**Which of the crystals of space group P3m1 has the required volume per atom?**

Worked exercise: from a list of 12 crystals of space group P3m1, identify one with a volume per atom of 7.38 Å³, give or take 0.60 Å³. The calculations use PBE in the unnamed plane-wave code and are done one by one.

The known mean atomic masses of the candidates are these.

```json
[
  {"candidate": "Sr4AlO5", "mean atomic mass (u)": 45.7},
  {"candidate": "GaInN2", "mean atomic mass (u)": 53.1},
  {"candidate": "Al2BP3", "mean atomic mass (u)": 26.3},
  {"candidate": "SiC5", "mean atomic mass (u)": 14.7},
  {"candidate": "Ga3AsN2", "mean atomic mass (u)": 52.0},
  {"candidate": "Zn3O", "mean atomic mass (u)": 53.0},
  {"candidate": "Mg3CdTe4", "mean atomic mass (u)": 87.0},
  {"candidate": "MgZn5O6", "mean atomic mass (u)": 37.3},
  {"candidate": "Ga2BAs3", "mean atomic mass (u)": 62.5},
  {"candidate": "Zn2CdS3", "mean atomic mass (u)": 56.6},
  {"candidate": "Cd3HgS4", "mean atomic mass (u)": 83.3},
  {"candidate": "Al3BAs4", "mean atomic mass (u)": 48.9}
]
```

Earlier results for crystals of space group P3m1 show that those with a higher mean atomic mass mostly have a larger volume per atom. We use this to guide the choice. For the first candidate, Cd3HgS4, we obtain a volume per atom of 26.25 Å³. That is too high, so we turn to a crystal with a lower mean atomic mass: MgZn5O6, whose mean atomic mass is 37.3 u. It gives 12.31 Å³. A linear estimate from the last two results points to a mean atomic mass of roughly 21.0 u. Among those not yet tried, Al2BP3 lies nearest with 26.3 u, and we obtain 17.81 Å³. The result for Al2BP3 moved away from the target, against the rule of thumb, so the mean atomic mass is not all that counts. The search goes on. Since the value is too high, we choose SiC5, with a lower mean atomic mass of 14.7 u, and obtain 7.30 Å³. This is the crystal we were looking for, so the search ends here.